For NaLaZr2O6 (Pmm2), we search for the pressure that brings the band gap to 3.392 eV, accepting any result within 0.007 eV. All runs use PBE in CP2K 2026.2. Runs are available at 0, 3, 6 and 9 GPa and at no other settings.

The first run, at 0 GPa, gives 3.499 eV.
With the first run at a limit of the range and its value too high, the remaining choices all lie on one side. The run at 6 GPa yields 3.416 eV.
At 9 GPa, the available setting closest to the linear estimate of 7.7 GPa from the last two runs, the result is 3.379 eV.
Since 6 GPa and 9 GPa are neighbours among the available settings and the target of 3.392 eV lies between their results, there is nothing further to try. Neither result is within the tolerance. The nearer one belongs to 9 GPa, at 3.379 eV. Interpolating linearly between them, the target would be met at roughly 7.9 GPa.